Locating a prescribed maximum zone-centre phonon frequency without LO shift within crystals of space group R3m

Target: a maximum zone-centre phonon frequency without LO shift of 1020 cm⁻¹, within 30 cm⁻¹. Candidates: 13 crystals of space group R3m. Method: PBEsol in GPAW, one candidate per run. Candidates, with their mean atomic mass as already known:

\begin{tabular}{lr}
\hline
candidate & mean atomic mass (u) \\
\hline
ZnPbSeS & 95.90 \\
Al2O3 & 20.39 \\
AlBN2 & 16.45 \\
AgPO3 & 37.37 \\
MgZnO2 & 30.42 \\
MgPbTeSe & 109.52 \\
GaBAs2 & 57.59 \\
AgAuI2 & 139.66 \\
Cu2IBr & 83.47 \\
SiGe3 & 61.49 \\
BeHgS2 & 68.43 \\
Mg2PCl & 28.76 \\
InCdBiTe & 140.95 \\
\hline
\end{tabular}

The search is guided by earlier results for crystals of space group R3m, in which a higher mean atomic mass mostly came with a lower maximum zone-centre phonon frequency without LO shift.

The first candidate is MgZnO2. Its maximum zone-centre phonon frequency without LO shift comes out as 540 cm⁻¹. The value is too low. The candidate AlBN2 has a lower mean atomic mass, 16.45 u, and its result is 1026 cm⁻¹. With this result inside the tolerance, the crystal is identified and the search is complete after two runs.